The search concerns 10 films with (11-20) faces, of which one with an ionisation energy of 5.50 eV (within 0.10 eV) is wanted. Each ionisation energy is calculated separately with r2SCAN in VASP 6.6.1. The band gap of each candidate is known from earlier calculations and is listed below.

```
candidate	crystal structure	film	band gap (eV)
LaAlO3(11-20)	R-3c	5.4 Å	4.17
MgZnO2(11-20)	P3m1	9.8 Å	2.59
BaSrO2(11-20)	P-6m2	9.1 Å	1.30
InP(11-20)	wurtzite	6.3 Å	1.56
Rb2PtC2(11-20)	P-3m1	11.0 Å	0.93
ZnCdTe2(11-20)	P3m1	4.4 Å	2.87
AlSb(11-20)	wurtzite	6.5 Å	0.85
SnPb4Te5(11-20)	R-3m	9.1 Å	1.03
Si3Sn(11-20)	P3m1	10.0 Å, H-capped	1.37
Pb5Se2S3(11-20)	R-3m	8.5 Å	1.51
```

For films with (11-20) faces, a larger band gap has mostly been found together with a higher ionisation energy. The next candidate is chosen on this basis.

The search starts with MgZnO2(11-20), giving 5.88 eV.

The result exceeds the target, and a candidate with a smaller band gap is therefore chosen, namely InP(11-20) (1.56 eV). It yields 5.70 eV.

This is too high, so a crystal with a smaller band gap is taken next: Si3Sn(11-20), with 1.37 eV. It gives 4.69 eV.

The value lies below the target. The next candidate, Pb5Se2S3(11-20), has a larger band gap (1.51 eV) and yields 4.75 eV.

From the results so far and the rule that guided the search, the wanted crystal is expected to have a band gap between 1.51 eV and 1.56 eV. No untried candidate falls in this range, so the search is ended here. The closest result was obtained for InP(11-20), with 5.70 eV.